### Choosing biaxial strain in the (001) plane to set the density of Na3AgO (Pm-3m)

I search for the biaxial strain in the (001) plane that brings the density of Na3AgO (Pm-3m) to 3.392 g/cm³ ± 0.008 g/cm³, calculating with PBEsol in VASP 6.6.1. Available settings: -2.4, -1.6, -0.8 and 0 %. Calculations at other settings are not possible.

Run one, at -0.8 %: 3.329 g/cm³.

Result so far: too low. It is known that stretching a crystal usually lowers its density, which points to -1.6 %. That run gives 3.369 g/cm³.

A linear estimate from the two latest runs gives about -2.06 %. The closest setting I can use is -2.4 %. It gives 3.409 g/cm³.

Outcome: no suitable setting. -2.4 % and -1.6 % are neighbouring settings whose results enclose 3.392 g/cm³, but each misses the tolerance. Best of the two is -2.4 % (3.409 g/cm³). By linear interpolation the target would be met at about -2.06 %.